# Searching among crystals of space group C2/m that contain iridium for a target Young's modulus

Goal: find which of 8 crystals of space group C2/m that contain iridium has a Young's modulus of 343.32 GPa, within 5.00 GPa. We calculate the Young's modulus one candidate at a time with MACE-MPA-0 in MACE. Below is the formation energy per candidate, as found in earlier calculations.

| candidate | formation energy (eV/atom) |
|---|---|
| Co6Ir | 0.04 |
| CoIr2Ru | 0.04 |
| Co2Ir | 0.05 |
| Fe4NiPtIr2 | -0.08 |
| Sc4CoIr7 | -0.72 |
| IrRu3O8 | -1.12 |
| Ti2Co3PtIr2 | -0.50 |
| Ti2Co3Pt2Ir | -0.54 |

For crystals of space group C2/m that contain iridium, past results show formation energy and Young's modulus mostly rising together: a higher formation energy, a higher Young's modulus. That steers the search. The first run is Ti2Co3Pt2Ir, giving 320.22 GPa. Below target. Next is Ti2Co3PtIr2, with a higher formation energy (-0.50 eV/atom). Result: 312.68 GPa. Not what the rule of thumb predicted: Ti2Co3PtIr2 is further off. Formation energy isn't everything here. On to the next. Being too low, this calls for a candidate with a formation energy that is higher. Fe4NiPtIr2, at -0.08 eV/atom, gives 241.72 GPa. That went the wrong way for Fe4NiPtIr2. Formation energy clearly isn't the whole story, but the search goes on. To bring the value up, we picked Co2Ir, with a higher formation energy of 0.05 eV/atom, and obtained 340.77 GPa. So this crystal is the one the search was after. Done after four runs.